Objective: identify which of 11 crystals of three elements has a minimum direct gap of 0.70 eV, within 0.06 eV. The minimum direct gap is calculated with PBE in VASP, one candidate at a time.

Candidate formation energies from earlier calculations are tabulated below.

| candidate | formation energy (eV/atom) |
|---|---|
| Al3InP4 (R3m) | -0.5073 |
| Ti3Si3N8 (R-3m) | -1.0029 |
| YAl5N6 (C2/m) | -1.1428 |
| In5AsP4 (I-4) | -0.2339 |
| ScGa5N6 (Cm) | -0.6297 |
| Sc5InN6 (Cm) | -1.4641 |
| Li6CdO4 (P4_2/nmc) | -1.7054 |
| BaB2C6 (Amm2) | -0.2423 |
| CoSbS (P2_13) | -0.3559 |
| SrMn2O4 (Fddd) | -2.0527 |
| CaTa2O6 (Fm-3m) | -2.9357 |

For crystals of three elements, earlier results show that those with a higher formation energy mostly have a smaller minimum direct gap. The next candidate is chosen on this basis. First run: BaB2C6, giving 0.63 eV. To raise the value, a crystal with a lower formation energy is taken: CoSbS, at -0.3559 eV/atom. Its result is 0.72 eV. This crystal satisfies the requirement, so no further candidates are checked. Total: two runs.